**Longitudinal speed of sound of Ti3Al (P6_3/mmc) as a function of pressure**

This search looks for the pressure that gives Ti3Al (P6_3/mmc) a longitudinal speed of sound of 6.868 km/s, with a tolerance of 0.010 km/s. All runs use PBEsol in VASP. The available settings are limited to 0, 1.5, 3 and 4.5 GPa.

The first run, at 4.5 GPa, gives 7.023 km/s. With the extreme setting, the first result was too high. The search therefore continued on the one remaining side with 1.5 GPa, which gave 6.869 km/s. This meets the target of 6.868 km/s within the tolerance, and the search stops after two runs.